We search 11 crystals that contain oxygen for a volume per atom of 11.6 Å³, within 0.3 Å³, calculating one candidate at a time with PET-OMAD-S in UPET 0.3.1.

Here is the mean atomic mass for all the candidates, known before we begin:

| candidate | structure | mean atomic mass (u) |
|---|---|---|
| Zn4SO3 | P-43m | 42.7 |
| VO2 | P4_2/mnm | 27.6 |
| WTeO6 | P4cc | 50.9 |
| ScZn3InO6 | R3m | 41.1 |
| Mg2CdO3 | I4/mmm | 34.8 |
| BaCdO2 | P4/mmm | 70.4 |
| La2MoO6 | I-42m | 52.2 |
| CdO | P4_2/mnm | 64.2 |
| MgSnO3 | cubic perovskite | 38.2 |
| SiO2 | Pa-3 | 20.0 |
| MgZn7O8 | R3m | 38.1 |

Here the mean atomic mass helps us. For crystals that contain oxygen, earlier results show that a higher mean atomic mass mostly means a larger volume per atom, so we pick candidates accordingly.

The first candidate is WTeO6, which gives 13.6 Å³.

Too high. We move to a lower mean atomic mass and take ScZn3InO6, whose mean atomic mass is 41.1 u. It gives 12.5 Å³.

If we draw a straight line through the last two points, the target sits near a mean atomic mass of 33.1 u. The closest remaining candidate is Mg2CdO3, at 34.8 u, and it gives 10.9 Å³.

A straight line through the last two results puts the target at a mean atomic mass of about 37.6 u. Of the crystals left, MgZn7O8 comes nearest, at 38.1 u, and gives 11.8 Å³.

That matches what we want, so this crystal is our answer.